To find a maximum zone-centre phonon frequency without LO shift of 688.90 cm⁻¹ within 20.00 cm⁻¹ among 14 crystals that contain barium, candidates are calculated one at a time with SevenNet-l3i5 in SevenNet.

The bulk modulus of each candidate, known from earlier calculations, is listed below.

```
candidate   structure  bulk modulus (GPa)
BaSrCuO3         Imm2                  88
BaSrCuP2       Cmc2_1                  40
Ba2ScTiO6       Fm-3m                 142
Ba2TaGaO6       Fm-3m                 148
BaSrNF            R3m                  43
Ba2SrZr3O9       Amm2                 145
BaSrIr2O6      P4/mmm                 168
BaZnSeO            Pm                  43
BaYAs          I4/mmm                  50
BaCaW2S6       P4/mmm                  96
BaSr2Hf3O9      P-3m1                 162
Ba3HfPb2O9     P4/mmm                 118
BaCa2As2       Cmc2_1                  34
Ba2Sr2P2O      I4/mmm                  45
```

Previous results for crystals that contain barium link a higher bulk modulus mostly to a higher maximum zone-centre phonon frequency without LO shift, and the choice is based on this. BaSrNF comes first and gives 390.22 cm⁻¹. This is too low, so a crystal with a higher bulk modulus follows: Ba3HfPb2O9 (118 GPa), which gives 657.89 cm⁻¹. A linear estimate from the last two results places the target at a bulk modulus of about 127 GPa. The closest remaining candidate is Ba2ScTiO6, at 142 GPa, which gives 699.05 cm⁻¹. This is the crystal sought, and the search ends.